### Search over isotropic strain for a target band gap of MgTe (zinc blende)

For MgTe (zinc blende), the question is which isotropic strain gives a band gap of 2.43 eV within 0.02 eV. Each run is a PBEsol calculation in the unnamed plane-wave code. Calculations are available only at -0.56, -0.2, 0 and +5.79 %.

At 0 %, the starting point, the result is 2.35 eV. Below target, direction unknown: a run at -0.2 % gives 2.37 eV. Drawing a straight line through the last two runs puts the target near -0.80 %. The closest available setting is -0.56 %, which gives 2.42 eV. This satisfies the tolerance. No more settings are tried.